Search among crystals that contain phosphorus for a given minimum direct gap

Using PBE0 in the unnamed plane-wave code, the minimum direct gap is calculated for candidates from 15 crystals that contain phosphorus in turn until one lies within 0.200 eV of 7.588 eV. The calculations use geometries relaxed earlier with PBE.

The following table gives the known mean atomic mass of each candidate.

```
candidate,structure,mean atomic mass (u)
Ga5As2P3,R3m,59.1
Ta2NbPO10,Amm2,46.1
ScPO4,I-4,23.3
Ga4SbAsP2,R3m,67.2
InP,wurtzite,72.9
Ca4TaPS8,C2/m,44.9
Ga2In2Sb3P,R3m,95.7
Ga4As3P,R3m,66.8
Ga2InAs2P,P3m1,72.5
In3As2P,P3m1,87.5
Al3As2P,P3m1,43.6
Ga3As2P,I-4m2,65.0
Ga3As2P,P3m1,65.0
Al2Ga3P5,R3m,41.8
In5AsP4,Imm2,77.3
```

The candidates are crystals that contain phosphorus. For such crystals that contain phosphorus, earlier results link a higher mean atomic mass with a smaller minimum direct gap in most cases. The choice relies on this link. The first candidate is Al2Ga3P5, with a minimum direct gap of 3.306 eV. The result is too low, so the next candidate has a lower mean atomic mass: ScPO4, at 23.3 u. It gives 7.461 eV. This crystal is the one that was looked for, and the search ends here.